We're searching for the pressure that gives Ti8C5 (R-3m) a density of 4.84 g/cm³, plus or minus 0.02 g/cm³, by running PET-OMat-S in UPET at several settings. We can only run the calculation at a fixed set of settings, namely 0, 4, 8, 12 and 16 GPa.

So first we try 0 GPa. That gives 4.55 g/cm³. The value so far is too low. We know that pressure raises the density, so the next setting should lie on the side that corrects this. That points to 8 GPa, which gives 4.75 g/cm³. Using a straight line through the two latest runs, we'd expect the target at about 11.6 GPa. We run the nearest setting, 12 GPa, and get 4.85 g/cm³. So the result falls within the tolerance, and the search is finished after three runs.